### The strain along [010] under uniaxial stress at which LaScHf2O7 (C2) reaches a given minimum direct gap

Question: at which strain along [010] under uniaxial stress does the minimum direct gap of LaScHf2O7 (C2) reach 4.41 eV, within 0.01 eV? Calculations with PBEsol in VASP 6.6.1 answer it. The calculations can be done at -0.8, 0, +0.8 and +1.6 % and at no other setting.

Start at +0.8 %. Result: 4.38 eV.

The result is below the target. To find the direction, a second run is made at 0 %. Result: 4.34 eV.

A straight line through the last two runs reaches the target at about +1.40 %. The nearest available setting is +1.6 %. It gives 4.41 eV.

The result is close enough to the target 4.41 eV. No further run is needed.